## A search over the biaxial strain in the (001) plane for a wanted volume per atom of Cd2SeS (P-4m2)

For Cd2SeS (P-4m2), the biaxial strain in the (001) plane is to be found at which the volume per atom comes to 27.403 Å³ ± 0.040 Å³. Each setting is calculated with vdW-DF-cx in SIESTA. The possible settings for a run are limited to -3, -1.5, 0, +1.5 and +3 %, so the answer has to be found among these values.

We begin at 0 %, which yields 27.213 Å³.

The present result is too low, and stretching a crystal usually gives it more volume. This points to +1.5 % as the next setting. There the value comes out at 27.380 Å³.

The deviation from the target is now within the tolerance. The search therefore ends after two runs.